## Tuning the mean nearest-neighbour distance of Si5Ge (Imm2) by pressure

The pressure giving a mean nearest-neighbour distance of 2.3540 Å ± 0.0030 Å for Si5Ge (Imm2) is sought. Runs are made with PBEsol in GPAW. The available settings are limited to 0, 2, 4, 6 and 8 GPa.

Run 1, at 0 GPa: 2.3609 Å. Because pressure usually brings the atoms closer together, and the value obtained so far is too high, the search was moved to 4 GPa. This run gave 2.3295 Å. Bracketed by 0 GPa and 4 GPa, the target is next sought at 2 GPa: 2.3445 Å. The results for the neighbouring settings 0 GPa and 2 GPa enclose the target of 2.3540 Å, but neither lies within the tolerance, so no suitable setting was found. The nearer of the two is 0 GPa, which gave 2.3609 Å. Interpolating linearly, the target is reached at about 0.8 GPa.